This section determines the share of V replaced by Cr at which V (bcc) attains a density of 6.653 g/cm³, within 0.050 g/cm³, using LDA calculations carried out in SIESTA. Calculations are available at 0, 25, 50 and 75 % and at no other settings.

The first run, at 50 %, gives 7.338 g/cm³. With only one value, and that one above the target, the direction of the next step is not yet known. A run at 25 % is therefore added, giving 7.021 g/cm³. Still short of the target after a step in the correct direction, the search continues at 0 %, which gives 6.683 g/cm³. The target of 6.653 g/cm³ is thereby met within the tolerance, after three runs in all.

In the table below, the runs are listed once more, in the order in which they were performed.

```json
[
  {"share replaced (%)": 50, "density (g/cm³)": 7.338},
  {"share replaced (%)": 25, "density (g/cm³)": 7.021},
  {"share replaced (%)": 0, "density (g/cm³)": 6.683}
]
```